Locating a target value of formation energy among crystals that contain potassium

We sought, among 9 crystals that contain potassium, a crystal with a formation energy of -1.332 eV/atom, within 0.080 eV/atom. The formation energy was calculated for one candidate at a time with PBEsol in VASP. For reference, the values of mean nearest-neighbour distance obtained in earlier calculations are summarised below for all candidates.

| candidate | structure | mean nearest-neighbour distance (Å) |
|---|---|---|
| KLaHf2O6 | I-42m | 2.17 |
| KNa2InF6 | Fm-3m | 2.33 |
| KNaTe | P4/nmm | 3.24 |
| K2PtCl4 | P4/mmm | 2.56 |
| KFe2P2 | I4/mmm | 2.40 |
| K2NiF6 | Fm-3m | 2.03 |
| K2Be2SbAs | P-6m2 | 2.71 |
| K2TaSbO6 | P4/mmm | 2.15 |
| KAg2Cl3 | Immm | 2.70 |

Earlier results for crystals that contain potassium show that those with a larger mean nearest-neighbour distance mostly have a higher formation energy, and this trend was used to guide the choice of candidates.

For K2NiF6, taken first, the result is -2.229 eV/atom.

Being below the target, this result points to a larger mean nearest-neighbour distance. KNa2InF6, with 2.33 Å, was therefore calculated next and gives -2.508 eV/atom.

That KNa2InF6 lies further from the target than expected shows that the mean nearest-neighbour distance is not all that matters. Since the result is too low, a candidate with a larger mean nearest-neighbour distance was selected, namely K2Be2SbAs (2.71 Å), which gives -0.263 eV/atom.

A linear estimate from the two most recent results places the target near a mean nearest-neighbour distance of 2.53 Å. The nearest remaining candidate is K2PtCl4, with 2.56 Å, which yields -1.375 eV/atom.

This crystal meets the requirement, and no further candidates were examined.